### Crystals that contain silicon: screening for a given effective hole mass

Goal: find which of 9 crystals that contain silicon comes to an effective hole mass of 1.372 mₑ, within 0.080 mₑ. I ran PBEsol+D3 in SIESTA, one candidate after another. The crystal structures were relaxed with r2SCAN before these calculations.

Earlier calculations already give the band gap for all candidates. Here they are:

```
candidate  structure  band gap (eV)
Sr3Si2As4       C2/c          0.967
Si3GeO8           C2          4.857
Al2SiO5          P-1          5.635
SnSiO4            P2          2.119
InSiCN          P3m1          1.627
Sr3Si2Sb4       C2/c          0.559
Sr3Si2P4        C2/c          0.895
SiCO4         I4_1md          4.845
SiGe2SnO8       C2/m          1.709
```

For crystals that contain silicon, earlier results point to a pattern: a larger band gap usually comes with a larger effective hole mass. That is what I went by here. I began with Sr3Si2As4 and got 0.360 mₑ. Too low. I moved to SnSiO4, whose band gap is larger at 2.119 eV, and got 4.481 mₑ. Above the target, so I went to a smaller band gap. InSiCN (1.627 eV) gives 0.530 mₑ. Drawing a straight line through the last two results points to a band gap near 1.732 eV. I ran SiGe2SnO8, with 1.709 eV, and got 1.356 mₑ. This is the crystal I was looking for, so the search ends here.